We searched 9 crystals of space group C2/m for one with a band gap of 4.53 eV, within 0.20 eV. Each candidate was calculated in turn with HSE06 in the unnamed plane-wave code. The structures used here had been relaxed with PBEsol. The table gives the mean atomic mass, known beforehand for all candidates.

```
candidate   mean atomic mass (u)
B2SbN3                        31
Sc3InN4                       38
Na2GaCoO4                     30
Cr2CoSe4                      68
Ca2Ti3O8                      27
Sc3GaN4                       33
Li4NbAg3O8                    36
Sc3AlN4                       27
Ca2TiMn2O8                    28
```

Among crystals of space group C2/m, a higher mean atomic mass mostly goes with a smaller band gap, according to earlier results. This trend guided the search.

For Cr2CoSe4, the first candidate, the band gap is 0.00 eV.

To raise the result, we chose Sc3GaN4, whose mean atomic mass is lower (33 u). This gives 1.64 eV.

The result falls short of the target. Ca2Ti3O8, with its lower mean atomic mass of 27 u, gives 4.43 eV.

Its value matches 4.53 eV within the tolerance, so this crystal is the one we looked for.